Which of 10 crystals of space group I4_1md has a band gap of 1.6 eV, within 0.1 eV? Candidates are calculated one by one with WC in FLEUR. The crystal structures were relaxed beforehand with PBEsol.

Candidates with their known mean atomic mass:

| candidate | mean atomic mass (u) |
|---|---|
| TaN | 97.48 |
| MoAs | 85.44 |
| MoP | 63.46 |
| TaP | 105.96 |
| WP | 107.41 |
| NbN | 53.46 |
| SnSiO4 | 35.13 |
| SiGeO4 | 27.45 |
| TaAs | 127.94 |
| TiSiO4 | 23.32 |

Earlier results for crystals of space group I4_1md show that a higher mean atomic mass mostly goes with a smaller band gap. This guides the choice.

1. First up: TaAs. Result: 0.0 eV.
2. The last result is below the target, so the search moves to a lower mean atomic mass. MoP, with 63.46 u, gives 0.0 eV.
3. Below target, so TiSiO4 is chosen for its lower mean atomic mass of 23.32 u. It yields 1.6 eV.

This is the crystal that was looked for.